Using r2SCAN in the unnamed code, I searched for the strain along [0001] under uniaxial stress at which K4TaSbO6 (P3) has a mean nearest-neighbour distance of 2.1652 Å, within 0.0009 Å. Runs were only possible at -4.5, -3, -1.5 and 0 %, so the answer is limited to those points.

At 0 %, the first calculation comes out at 2.1770 Å.

The value so far is too high. Since stretching a crystal usually moves its atoms apart, the next setting to try is -3 %, which gave 2.1652 Å.

This one is within tolerance: 2.1652 Å at -3 %. That makes two runs in all.